Calculations with LDA in SIESTA 5.4.2 are used to determine the biaxial strain in the (0001) plane at which the minimum direct gap of ZnHgS2 (P3m1) equals 0.338 eV, within 0.009 eV. It is assumed that runs are possible at -3.6, -2.4, -1.2 and 0 % and at no other settings.

First, the calculation is carried out at -1.2 %. The result is 0.467 eV. The value exceeds the target, but one run does not show which way to go. A further run at -2.4 % is made, and 0.409 eV is obtained. If the last two points are joined by a straight line, the target is met at roughly -3.9 %. At -3.6 %, the nearest setting that can be used, the result is 0.333 eV. Since this lies within the tolerance, no further run is needed.